## Finding the strain along [100] under uniaxial stress that gives Ti4Si3Ge (P2/m) a target mean nearest-neighbour distance

We want the strain along [100] under uniaxial stress at which Ti4Si3Ge (P2/m) has a mean nearest-neighbour distance of 2.583 Å, to within 0.001 Å. The runs use WC in SIESTA. The available settings are 0, +1.5, +3 and +4.5 %. There are no runs at any other setting.

At +3 %, the result is 2.591 Å.

Too high, and one run alone gives no direction. At 0 % the result is 2.607 Å.

Draw a straight line through the last two points: it hits the target near +4.5 %. We take +4.5 %, the closest setting, and get 2.583 Å.

That is within the tolerance, so the search stops here.